ZnTe (wurtzite): adjusting the pressure to set the band gap

The task is to find the pressure that gives ZnTe (wurtzite) a band gap of 1.503 eV within 0.010 eV. Each run is an LDA calculation in GPAW 26.7.0. We can run the calculations at 0, 1.5, 3 and 4.5 GPa and at no other setting.

The first run is at 0 GPa and gives 1.380 eV. The opening run was at the limit of the settings and gave too low a value. All other settings are therefore on the same side, and 3 GPa came next. It returned 1.588 eV.

Drawing a straight line through the last two results gives roughly 1.8 GPa. The next run is at 1.5 GPa, the nearest available setting, and gives 1.508 eV. That meets the target of 1.503 eV: at 1.5 GPa the value is 1.508 eV, after three runs in total.